At what biaxial strain in the (0001) plane does the mean nearest-neighbour distance of SnPbTeS (R3m) reach 2.9655 Å, to within 0.0008 Å? We answer this with calculations using PBEsol in GPAW. The runs are restricted to -1.5, -1, -0.5 and 0 %, and no other settings can be used.

At -1.5 %, the first calculation gives 2.9552 Å. The value so far is too low. Since stretching a crystal usually moves its atoms apart, the next setting should be -1 %, which gives 2.9603 Å. A straight line through the last two runs reaches the target at about -0.49 %. The nearest available setting is -0.5 %, which gives 2.9653 Å. This result is close enough to the target, so no further runs are needed.